## Pressure required for a target minimum direct gap in Be4I5Br3 (P1)

At which pressure does Be4I5Br3 (P1) have a minimum direct gap of 4.817 eV, within 0.030 eV? This is determined with r2SCAN+D3(BJ) calculations in VASP. Only the following settings are available for runs: 0, 0.5, 1 and 1.5 GPa.

Run 1 is at 0 GPa: 4.909 eV. The first run already used a setting at the end of the range, and its value came out too high. That leaves only the settings on one side of it, so the next run uses 1 GPa. It gives 4.607 eV. A straight line through the last two runs reaches the target near 0.30 GPa. The nearest available setting, 0.5 GPa, gives 4.762 eV. Look at 0 GPa and 0.5 GPa. No other setting lies between them. The target of 4.817 eV falls between their results. But both results miss the tolerance. So the search ends with 0.5 GPa as the closest, at 4.762 eV. Drawing a straight line between the two results gives about 0.31 GPa.